Identification of a crystal with a given maximum zone-centre phonon frequency without LO shift from among crystals of space group Pmmm

Using LDA in VASP 6.6.1, the maximum zone-centre phonon frequency without LO shift is calculated for one candidate after another, in order to find which of 13 crystals of space group Pmmm reaches 347.80 cm⁻¹ within 10.00 cm⁻¹.

For each candidate, the mean nearest-neighbour distance has already been calculated. The values are as follows.

| candidate | mean nearest-neighbour distance (Å) |
|---|---|
| Cd3SiTe | 2.747 |
| NbCoRuMo | 2.649 |
| TiVSi2 | 2.520 |
| TiNbGa2 | 2.729 |
| TiNbSi2 | 2.568 |
| HfTiSi2 | 2.661 |
| RbPbIBrCl | 3.098 |
| K2PtSeS | 2.721 |
| Zn3SiTe | 2.470 |
| TaNbSi2 | 2.569 |
| KPbIBrCl | 3.093 |
| TiMoSi2 | 2.536 |
| Mg3SiTe | 2.606 |

Among crystals of space group Pmmm, the maximum zone-centre phonon frequency without LO shift has in earlier results mostly fallen as the mean nearest-neighbour distance rises, and the search is guided accordingly.

The first crystal calculated is TiVSi2, with a result of 439.37 cm⁻¹. As the value exceeds the target, the next candidate should have a larger mean nearest-neighbour distance. This is K2PtSeS, at 2.721 Å, which gives 347.33 cm⁻¹. The search is thus complete: this crystal meets the requirement within the tolerance.